We look for the thickness of a film with (100) faces that brings the band gap of Ga5As2P3 (C2) to 0.470 eV, with a tolerance of 0.060 eV. The calculations use HSE06@PBE as implemented in GPAW. The crystal structures had been relaxed beforehand with r2SCAN. Runs are only possible at the following settings: 4.4, 8.7, 13.1 and 17.5 Å.

The search begins at 13.1 Å, with a result of 1.615 eV. Since the result is too high and the direction is not yet known, a second run at 4.4 Å is needed. It yields 0.468 eV. With the result inside the tolerance around the target of 0.470 eV, the search is complete.